# Search over strain along [11-20] under uniaxial stress for a target band gap of WMoS4 (P-6m2)

Task: find the strain along [11-20] under uniaxial stress at which WMoS4 (P-6m2) has a band gap of 0.83 eV ± 0.01 eV, using rev-vdW-DF2 in Quantum ESPRESSO 7.5. You can run the calculation at 0, +1, +2 and +3 %, but at no other setting.

We start at +1 % and obtain 0.86 eV.

The value exceeds the target. To find the direction, a second run is made at +2 %. It gives 0.83 eV.

The result is close enough to 0.83 eV, and the search ends here.